**Finding the biaxial strain in the (110) plane that gives V3Co (Pm-3n) a target density**

We look for the biaxial strain in the (110) plane at which V3Co (Pm-3n) has a density of 7.028 g/cm³, within 0.020 g/cm³, and run r2SCAN+rVV10 calculations in the unnamed plane-wave code to find it. The data set contains runs at -2, -1, 0, +1 and +2 % only.

A first run at -2 % returns 7.382 g/cm³. The value so far is too high. Since stretching a crystal usually lowers its density, the search moves to 0 %, which gives 7.206 g/cm³. From a linear estimate through the last two points, the target lies near +2.0 %. We take +2 %, the nearest setting, and get 7.036 g/cm³. With this result inside the tolerance, the search is complete.